**Matching a wanted formation energy within crystals that contain barium**

The aim is to find, among 14 crystals that contain barium, one whose formation energy comes to −3.27 eV/atom, within 0.10 eV/atom. I ran PBEsol in Quantum ESPRESSO for one candidate at a time.

The table below lists the volume per atom of each candidate, taken from earlier calculations.

```
candidate            volume per atom (Å³)
BaPbSO6 (F-43m)                     15.22
Ba3LaSi8 (Cmmm)                     23.41
BaCuAs (P-6m2)                      24.16
BaCaCl2F2 (R3m)                     23.46
BaCu2O2 (I4_1/amd)                  16.10
Ba3SrSi8 (Cmmm)                     23.78
BaNbO3 (P6_3/mmc)                   13.96
BaSrZrTiO6 (P4/n)                   13.20
BaMg2AsP (P3m1)                     25.51
BaSrHg10 (P6/mmm)                   26.51
BaTiIr6Si4 (P6/mmm)                 16.20
BaMg2Sb2 (P-3m1)                    31.63
Ba3PbS4O12 (Pm)                     15.76
Ba6SbPN2 (P4/mmm)                   31.27
```

In my earlier results for crystals that contain barium, those with a larger volume per atom mostly also have a higher formation energy. I used this to guide the choice, but only within crystals that contain barium.

The search began with BaMg2Sb2, which gave a formation energy of −0.79 eV/atom. To bring the value down, I turned to a crystal with a smaller volume per atom. That was BaTiIr6Si4, at 16.20 Å³, which gave −0.52 eV/atom. The result for BaTiIr6Si4 moved away from the target, against the rule of thumb, so the volume per atom is not all that counts here. I carried on with the search regardless. To bring the value down, I turned to a crystal with a smaller volume per atom. That was BaSrZrTiO6, at 13.20 Å³, which gave −3.31 eV/atom. That matches the target of −3.27 eV/atom within the tolerance, which makes this crystal the one sought. The search took three runs.